**Searching among crystals that contain titanium for a wanted density**

I tried to identify which of 11 crystals that contain titanium has a density matching 3.304 g/cm³ within 0.100 g/cm³. For this I ran GFN1-xTB calculations in tblite, one candidate at a time.

I started from the known mean atomic mass of the candidates, listed below.

| candidate | structure | mean atomic mass (u) |
|---|---|---|
| Ti8CN7 | Cmmm | 30.81 |
| HfTi4C2N3 | R3m | 43.60 |
| TiW2MoS8 | P3m1 | 64.00 |
| TiSi3C4 | P3m1 | 22.52 |
| Ti3SiC4 | P-43m | 27.47 |
| HfTi5CN5 | P3m1 | 41.66 |
| Ti2O | CdI2 type | 37.24 |
| Ti3CN2 | Cmcm | 30.60 |
| Ti4WC5 | R-3m | 43.54 |
| Ti4O5 | I4/m | 30.16 |
| Ti3CN2 | C2/c | 30.60 |

I chose the next candidate based on earlier results for crystals that contain titanium, where a higher mean atomic mass usually comes with a higher density.

The search started with Ti4O5, whose density turned out to be 5.032 g/cm³.

Since the result was above the target, I moved to a lower mean atomic mass and tried TiSi3C4 (22.52 u), which gave 3.303 g/cm³.

I took this crystal as the answer, having made two runs.